The question addressed here is which pressure gives Ga2TeS (P4/mmm) a mean nearest-neighbour distance of 2.7380 Å, to within 0.0040 Å. Runs are carried out with PET-OMat-S in UPET 0.3.1. Runs may be carried out at 0, 1, 2 and 4 GPa, and at no other settings.

Run one is made at 0 GPa and gives 2.7600 Å. It is known that pressure usually brings the atoms closer together. With the present value too high, the search therefore moves to 1 GPa, which returns 2.7521 Å. A straight line through the last two runs reaches the target at about 2.8 GPa. The nearest available setting is 2 GPa, which gives 2.7447 Å. The change was in the right direction but too small. A run further along, at 4 GPa, gives 2.7263 Å. No setting meets the tolerance. The target of 2.7380 Å lies between the results for the neighbouring settings 2 GPa and 4 GPa, but neither is close enough. The nearer is 2 GPa, at 2.7447 Å. A straight line between the two results reaches the target at about 2.7 GPa.